Screening crystals of space group P6_3mc for a target value of the band gap

Using PBE+D3(BJ) in CP2K, the band gap is calculated for one candidate after another, in order to find which of 9 crystals of space group P6_3mc reaches 0.7 eV within 0.1 eV.

Earlier calculations give the following values of volume per atom for the candidates.

| candidate | volume per atom (Å³) |
|---|---|
| GaS | 21.5 |
| AlGa2Bi3 | 32.6 |
| AlGa2As3 | 23.0 |
| AlGa2N3 | 11.2 |
| AlGa2P3 | 20.3 |
| ZnTe | 28.6 |
| AlGa2Sb3 | 29.2 |
| Ga2InAs3 | 25.0 |
| ZnHgS2 | 22.7 |

The choice is guided by earlier results for crystals of space group P6_3mc: where the volume per atom is larger, the band gap mostly takes a smaller value.

The search begins with AlGa2N3. Its band gap is calculated to be 2.4 eV.

Since the value is too high, a candidate with a larger volume per atom is chosen, namely AlGa2As3 (23.0 Å³). The calculation gives 0.7 eV.

This lies within the tolerance, and the crystal is accordingly the one sought.